At what pressure does GeO2 (rutile) attain a maximum zone-centre phonon frequency without LO shift of 863.58 cm⁻¹, to within 4.00 cm⁻¹? Calculations with LDA in Quantum ESPRESSO 7.5 are used to answer this. Calculations are available only at the following settings: 0, 4, 8, 12 and 16 GPa.

The first run, at 8 GPa, gives 885.57 cm⁻¹. The value is too high. Since one run alone does not indicate the direction, a further calculation is performed at 12 GPa. It yields 904.11 cm⁻¹. A straight line through the last two results reaches the target at about 3.3 GPa. The nearest available setting, 4 GPa, gives 866.09 cm⁻¹. With this result inside the tolerance, the search is complete after three runs.